Among 9 crystals of two elements, we look for a mean nearest-neighbour distance of 2.9249 Å, allowing 0.0400 Å. Candidates are calculated one after another with LDA in SIESTA 5.4.2.

For all candidates, the mean atomic mass is known in advance:

```
candidate          mean atomic mass (u)
Ge5C (Imm2)                        62.5
ZnPt (NiAs type)                  130.2
Ca3Bi2 (P-3m1)                    107.6
YIr (CsCl type)                   140.6
ZnTe (R3m)                         96.5
CuS (zinc blende)                  47.8
SrO2 (I4/mmm)                      39.9
MoO3 (P4/nmm)                      36.0
PdPt (P4/mmm)                     150.8
```

Since earlier results for crystals of two elements mostly pair a higher mean atomic mass with a larger mean nearest-neighbour distance, we choose candidates accordingly.

The first result, for SrO2, is 1.8233 Å. Since the value falls short, we try YIr, whose mean atomic mass is higher at 140.6 u. It gives 2.9057 Å. That matches the target of 2.9249 Å, so this is the crystal sought.